The goal is a film height of 2.958 Å for HfSeS (single layer), with a tolerance of 0.004 Å. We vary the biaxial strain in its plane and calculate each case with PW91 in VASP. Not every setting can be computed. The runs are limited to 0, +0.8, +1.6 and +2.4 %.

The first run, at 0 %, gives 3.012 Å. The first setting tried was the outermost one available. The value it produced was too high. Only one direction is left open. The next run uses +1.6 % and returns 2.958 Å. That value is near enough to the target, so we stop after two runs.